Band gap of Cs2AgSbCl6 (Fm-3m) as a function of pressure

At which pressure does the band gap of Cs2AgSbCl6 (Fm-3m) reach 1.28 eV, within 0.02 eV? We answer this with calculations using r2SCAN in GPAW 26.7.0. Runs can be done at 0, 2, 4 and 6 GPa, and at no other setting.

The first run, at 0 GPa, gives 1.61 eV. The result of the first run, made at the edge of the range of settings, was above the target. This leaves settings on one side only. Of these, 2 GPa is run next, with the result 1.48 eV. The linear estimate from the last two runs is about 5.1 GPa. At 6 GPa, the nearest available setting, the result is 1.27 eV. This is within the tolerance, so the search ends.